Among 13 crystals that contain indium, we searched for one with a band gap of 0.4 eV, within 0.1 eV, calculating one candidate at a time with VASP at the rSCAN level. All calculations were carried out on structures that had been relaxed beforehand using r2SCAN.

The previously known mean atomic masses of the candidates are collected in the following table.

| candidate | structure | mean atomic mass (u) |
|---|---|---|
| Al8In2Sb4AsP5 | Cm | 58.1 |
| AlIn5SbAs3PN | P1 | 82.7 |
| Ga5InN6 | Cm | 45.6 |
| Al2In2Sb3As | Imm2 | 90.5 |
| AlGa2InP4 | Cm | 50.6 |
| SrCrInO4 | I4mm | 45.5 |
| Y2ScInO6 | R3 | 43.4 |
| In2AgAu4Sn | Pmm2 | 155.5 |
| InAg9AuBi | Amm2 | 124.3 |
| GaIn5N6 | R3 | 60.7 |
| AlGaIn6Te8 | Amm2 | 112.9 |
| Al2Ga3InN6 | Cm | 38.5 |
| In4Ni3Sn | P4mm | 94.3 |

Among crystals that contain indium, a higher mean atomic mass has mostly gone with a smaller band gap in earlier results, and the choice of candidates is guided by this. We began with Al8In2Sb4AsP5, whose band gap comes out as 0.8 eV. As the result is too high, AlIn5SbAs3PN was taken next because of its higher mean atomic mass, 82.7 u, and it gives 0.0 eV. On a linear estimate, the target should be met at a mean atomic mass near 70.4 u. GaIn5N6, with a mean atomic mass of 60.7 u, is the nearest of the remaining crystals and gives 0.3 eV. Since this lies within the tolerance, this crystal is the one that was looked for, and three runs were needed in all.